The task is to find, among 8 films with (11-20) faces, a crystal whose electron affinity is 1.4 eV to within 0.1 eV. Each candidate is calculated in turn with LDA, using GPAW. The structures entering these calculations come from an earlier relaxation with PBE.

The following table shows the band gap for each candidate, as obtained in earlier calculations.

| candidate | crystal structure | film | band gap (eV) |
|---|---|---|---|
| GaInAsP(11-20) | R3m | 6.2 Å | 0.535 |
| Mg4Te3Se(11-20) | P3m1 | 11.3 Å | 2.268 |
| ZnS(11-20) | wurtzite | 7.7 Å | 2.455 |
| BN(11-20) | wurtzite | 3.8 Å | 2.070 |
| GaInSb2(11-20) | R3m | 6.8 Å | 0.181 |
| Al2O3(11-20) | R-3 | 7.3 Å | 3.422 |
| CsKY2F8(11-20) | – | 8 Å, Cs at the surface | 6.302 |
| HgZnTe2(11-20) | R3m | 11.3 Å | 0.726 |

The choice of candidates is guided by earlier results for films with (11-20) faces, in which a larger band gap mostly comes with a smaller electron affinity.

Our first choice is HgZnTe2(11-20). Its electron affinity is 4.6 eV. Because the value is above the target, we look for a larger band gap and take CsKY2F8(11-20) (6.302 eV). Its result is 1.4 eV. This matches the target of 1.4 eV, so the search stops after two runs.